The question for this part of the work was at what biaxial strain in the (0001) plane the volume per atom of RuMo (WC type) comes to 14.732 Å³, within 0.040 Å³. We answered it with PBEsol calculations in GPAW 26.7.0. Our runs are restricted to -1.2, 0, +1.2 and +2.4 %, which means any answer must come from among these points.

At -1.2 %, the first calculation returned 14.031 Å³. Since stretching a crystal usually gives it more volume, and the value found so far was too low, the search shifted to 0 %, where the result was 14.277 Å³. The last two runs, joined by a straight line, point to about +2.2 %. At +2.4 %, the nearest setting we could use, the calculation gave 14.736 Å³. Since this is within the tolerance, the search was complete.

The following table gathers the runs covered so far and keeps them in the order in which they were done.

| strain (%) | volume per atom (Å³) |
|---|---|
| -1.2 | 14.031 |
| 0 | 14.277 |
| 2.4 | 14.736 |